# Matching a wanted effective electron mass within crystals that contain chlorine

We look for a crystal with an effective electron mass of 0.12 mₑ, give or take 0.03 mₑ, among 9 crystals that contain chlorine. Each candidate is calculated in turn with PBEsol in VASP 6.6.1.

From earlier calculations, the band gap of each candidate is already known. The values are listed below.

\begin{tabular}{lrr}
\hline
candidate & structure & band gap (eV) \\
\hline
BaCl2 & Pnma & 4.883 \\
VPb2Se2ClO8 & P2\_1 & 1.327 \\
Cs2CdPbBr3Cl3 & Pmmm & 0.884 \\
Na2InCl3 & P-3m1 & 2.639 \\
Rb3Ge3I6BrCl2 & Cm & 0.475 \\
CsTlSn2Cl6 & P4/mmm & 0.548 \\
KBr2Cl & P4/mmm & 1.491 \\
Li2CdCl4 & spinel & 3.588 \\
Mg4SbNCl2 & I-4m2 & 0.508 \\
\hline
\end{tabular}

Earlier results suggest a useful rule for crystals that contain chlorine: those with a larger band gap mostly have a larger effective electron mass. The search followed this rule.

First we calculate Na2InCl3 and obtain 0.79 mₑ. Too high, so we move to a smaller band gap. The candidate Cs2CdPbBr3Cl3 has 0.884 eV and gives 0.33 mₑ. The result is above the target. We therefore pick Rb3Ge3I6BrCl2, whose band gap is smaller at 0.475 eV, and obtain 0.10 mₑ. This crystal therefore meets the requirement, which completes the search after three runs.